The task is to find a crystal among 10 crystals that contain phosphorus whose mean nearest-neighbour distance is 2.4543 Å. A deviation of 0.0100 Å is allowed. We calculate one candidate after another with SevenNet-l3i5 in SevenNet.

The table below lists the candidates with their known mean atomic mass.

```
candidate             mean atomic mass (u)
ZnSnAsP (I2_12_12_1)                 72.50
AlInP2 (R3m)                         50.94
Li2NbPO6 (R3)                        23.38
Mg4Cr4P4BrCl3 (Imm2)                 38.46
NbP (P6_3/mmc)                       61.94
Al2GaBP4 (Cm)                        32.30
Ga3AsPN (P3m1)                       54.85
GaIn2SbP2 (P3m1)                     80.51
Al5GaP6 (P31m)                       32.54
Nb4BPTe2 (P-3m1)                     83.58
```

Among crystals that contain phosphorus, a higher mean atomic mass mostly goes with a larger mean nearest-neighbour distance. This is known from earlier results. It guides the choice of candidates. The first calculation is for Al2GaBP4. It gives 2.1546 Å. Too low. We move to a higher mean atomic mass and choose NbP (61.94 u). The result is 2.4565 Å. The result is close enough to the target. This crystal is the answer.